## Screening crystals that contain boron for a target band gap

This memo tracks a search over 14 crystals that contain boron. Target band gap: 2.586 eV, within 0.200 eV. Runs use PW91 in SIESTA 5.4.2, one crystal at a time. The input structures had already been relaxed using PBE.

Candidates and their known mean atomic mass:

```
candidate         mean atomic mass (u)
Al2B3N5 (Cm)                     15.64
Al2BAs3 (P3m1)                   48.26
NbBO4 (I4_1/amd)                 27.95
AlBN2 (P3m1)                     16.45
CaPtB2O6 (R-3)                   35.28
Re3B (Cmcm)                     142.36
AlB2P3 (P3m1)                    23.59
AlIn2B5N8 (P3m1)                 26.42
HfB2O5 (P2_1/c)                  35.01
Ti6Si2B (P-62m)                  39.35
InBPN (P3m1)                     42.65
TiNbB2 (Pmn2_1)                  40.60
AlGaBP3 (C222_1)                 33.41
Al5Ga2BN8 (P3m1)                 24.83
```

In earlier results for crystals that contain boron, mean atomic mass and band gap mostly move in opposite directions. A higher mean atomic mass points to a smaller band gap. The next candidate is picked on that basis.

We start with AlGaBP3. Result: 1.262 eV. The result is below target. We move to a lower mean atomic mass and pick Al2B3N5 (15.64 u). Result: 2.523 eV. That matches the target of 2.586 eV. This is the crystal sought.